In this exercise, the band gap of 12 crystals that contain magnesium is calculated one at a time with PBE+D3(BJ) in GPAW until one comes within 0.1 eV of 0.6 eV. Before these calculations, the structures had been relaxed with another method, PBEsol.

The following table gives the mean atomic mass, which is known in advance for all candidates:

| candidate | structure | mean atomic mass (u) |
|---|---|---|
| Mg6P3BrCl2 | R32 | 32 |
| Mg2PCl | P-6m2 | 29 |
| MgCO3 | R-3c | 17 |
| Mg2Zn3CdS6 | P3m1 | 46 |
| Mg4Te2SeS | Amm2 | 58 |
| MgZn4O5 | P6_3mc | 37 |
| Mg2Zn2CdO5 | Cm | 37 |
| MgSiN2 | I-42d | 20 |
| MgZnO2 | R-3m | 30 |
| Mg2Zn3CdO6 | Pmmm | 38 |
| Mg2TeSe | R-3m | 64 |
| MgSiN2 | R3m | 20 |

In earlier results for crystals that contain magnesium, crystals with a higher mean atomic mass mostly show a smaller band gap. That is the rule used here to select candidates.

The first candidate is Mg6P3BrCl2, with a band gap of 1.1 eV.

The result is too high, so the search moves to a higher mean atomic mass. For Mg2Zn3CdO6, with 38 u, the value is 0.9 eV.

Taking a straight line through the last two points, the target falls at a mean atomic mass of about 47 u. Nearest among the rest is Mg2Zn3CdS6 at 46 u, giving 1.8 eV.

Moving to Mg2Zn3CdS6 took the value away from the target. Since mean atomic mass does not tell the whole story, the search continues. With the value above the target, Mg4Te2SeS is chosen for its higher mean atomic mass of 58 u. It yields 1.8 eV.

That is too high, so the next candidate should have a higher mean atomic mass: Mg2TeSe, with 64 u. It gives 0.5 eV.

The search among the candidates therefore ends with this crystal, whose result lies within the tolerance.